The strain along [11-20] under uniaxial stress at which HfSiC2 (P6_3mc) attains a given density

The strain along [11-20] under uniaxial stress is sought at which HfSiC2 (P6_3mc) has a density of 7.537 g/cm³, within 0.008 g/cm³, using calculations with CHGNet 0.3.0 in the chgnet package. No settings other than -3, -1.5, 0, +1.5 and +3 % were accessible to the calculations.

At -3 %, the first run yields 7.608 g/cm³. The result is too high, and because stretching a crystal usually lowers its density, the search moves to 0 %, where the value is 7.521 g/cm³. Since the target falls between the results at -3 % and 0 %, the next run is at -1.5 %, which gives 7.560 g/cm³. Between the neighbouring settings -1.5 % and 0 % the value passes through the target of 7.537 g/cm³, but neither result is within the tolerance. Of the two, 0 % comes closest, with 7.521 g/cm³. Interpolating linearly, the target would be reached near -0.6 %.